## Choice of biaxial strain in its plane to reach a specified band gap for Sn2SeS3 (single layer)

The question addressed here is which biaxial strain in its plane gives Sn2SeS3 (single layer) a band gap of 1.066 eV, to within 0.005 eV. Runs are carried out with LDA in GPAW 26.7.0. Each structure had already been relaxed with PBEsol, and these calculations were performed on the resulting geometries. The set of permitted settings is limited to 0, +1, +2 and +3 %, and any run must use one of these.

The first run, at +1 %, gives 1.005 eV.

The value is too low. With only one point there is no indication of direction, so a second run follows at +3 %, giving 1.068 eV. This falls within tolerance, so the search is complete after two runs.